**Setting the phonon-limited resistivity at 300 K of Ti (fcc) through the choice of biaxial strain in the (111) plane**

We look for the biaxial strain in the (111) plane that brings the phonon-limited resistivity at 300 K of Ti (fcc) to 37.06 μΩ cm, to within 0.10 μΩ cm, with PBEsol calculations run in the unnamed code. Runs can be done only at -0.8, 0, +0.8 and +1.6 %.

Starting point: 0 %, giving 36.14 μΩ cm.

Since one run cannot tell which way raises the value, the next run is at +1.6 %, giving 38.25 μΩ cm.

From a straight line through the last two points, the target lies at about +0.70 %. At +0.8 %, the nearest available setting, the run gives 37.07 μΩ cm.

That meets the target 37.06 μΩ cm within the tolerance. Search complete after three runs.